The question is at which isotropic strain the pressure of RbBr (rock salt) reaches -0.13 GPa, within 0.06 GPa. Calculations with PBE in the unnamed code answer it. The available runs are limited to -3, -2, -1.5, -0.5, +0.5, +1, +1.5, +2, +2.5 and +3 %.

The search starts at -1.5 %. This gives 0.60 GPa. So far the value is too high. It is known that compressing the lattice raises the pressure. The search therefore moves to +2 %, which gives -0.61 GPa. A linear estimate from the last two runs puts the target near +0.61 %. The closest available setting is +0.5 %, which gives -0.17 GPa. The result is close enough to the target. The search took three runs.